Using r2SCAN in the unnamed code, we calculate the Young's modulus of 9 crystals of space group Pm-3m one by one until a value of 97.41 GPa, within 20.00 GPa, is found. As a starting point, earlier calculations supply the mean nearest-neighbour distance of each candidate, summarised below.

```
candidate  mean nearest-neighbour distance (Å)
Hf4C3N                                  2.3058
GdB6                                    1.8293
Y3CuN                                   2.5637
Zr3InN4                                 2.3122
La4Bi3Sb                                3.3179
TaO                                     2.1042
MgZn3O4                                 2.1269
La4Se3S                                 3.0278
Ti3NbN4                                 2.1424
```

We know from earlier results that, within crystals of space group Pm-3m, a larger mean nearest-neighbour distance usually comes with a lower Young's modulus, and we let this guide the choice.

The search opens with TaO, which gives 443.29 GPa. We are above the target, so a crystal with a larger mean nearest-neighbour distance comes next. For La4Bi3Sb, with 3.3179 Å, the value is 75.62 GPa. The result lies below the target, and we therefore turn to a crystal with a smaller mean nearest-neighbour distance: La4Se3S, whose mean nearest-neighbour distance is 3.0278 Å. It gives 94.25 GPa. This is close enough to the target of 97.41 GPa, so this is the crystal we set out to find.